Screening films with (100) faces for a given work function

We searched 12 films with (100) faces for one with a work function of 4.44 eV, to within 0.05 eV. Candidates were calculated one after the other with WC in SIESTA 5.4.2.

Earlier calculations give the mean nearest-neighbour distance of every candidate. These values are collected in the table below.

| candidate | crystal structure | film | mean nearest-neighbour distance (Å) |
|---|---|---|---|
| AgAu2Sn(100) | – | 7 Å, Au at the surface | 2.91 |
| MgPb(100) | – | 11 Å, Mg at the surface | 3.16 |
| PdPtSiGe(100) | Pmn2_1 | 3.6 Å | 2.44 |
| Cu3Sn(100) | Pmmn | 6.4 Å | 2.60 |
| TiSi(100) | Cmmm | 5.5 Å | 2.64 |
| Cs2BaZn6Sn6(100) | – | 7 Å, Cs at the surface | 2.89 |
| AgPd2Sn(100) | – | 7 Å, Pd at the surface | 2.79 |
| Al2CoNi(100) | P2_1 | 13.7 Å | 2.38 |
| Co2SiGe(100) | P2_1 | 8.9 Å | 2.32 |
| In5Bi3P2(100) | – | 12 Å, P at the surface | 2.83 |
| Rb2BaZn6Sn6(100) | – | 7 Å, Rb at the surface | 2.89 |
| Mg3ZnCu2O6(100) | – | 13 Å, Cu at the surface | 2.11 |

In earlier results for films with (100) faces, the mean nearest-neighbour distance and the work function mostly move in opposite directions, so that a larger mean nearest-neighbour distance goes with a smaller work function. We use this to pick candidates. Starting with In5Bi3P2(100), we obtain a work function of 4.14 eV. Since the result is too low, we moved to a smaller mean nearest-neighbour distance and calculated TiSi(100) (2.64 Å), obtaining 3.75 eV. The rule of thumb fails for TiSi(100), whose result lies further from the target. The mean nearest-neighbour distance alone does not determine the outcome, so we proceed with further candidates. Since the result is too low, we moved to a smaller mean nearest-neighbour distance and calculated Co2SiGe(100) (2.32 Å), obtaining 4.46 eV. The search is complete: this is the crystal being looked for.